# Finding the biaxial strain in the (001) plane that gives NbCu3S4 (P-43m) a set density

The question is which biaxial strain in the (001) plane brings the density of NbCu3S4 (P-43m) to 4.266 g/cm³, within 0.020 g/cm³. Each run uses PBEsol in Quantum ESPRESSO. Available settings for runs: -1.2, 0, +1.2 and +2.4 %, and none in between.

A first calculation at 0 % yields 4.312 g/cm³. The value so far is too high. Since stretching a crystal usually lowers its density, the next run uses +2.4 %, which gives 4.141 g/cm³. On a straight line through the last two points, the target lies at about +0.6 %. A run at the nearest setting, +1.2 %, gives 4.225 g/cm³. No available setting hits 4.266 g/cm³. The results for the neighbours 0 % and +1.2 % bracket it without either falling within tolerance. The best is +1.2 % at 4.225 g/cm³. Linear interpolation estimates about +0.6 %.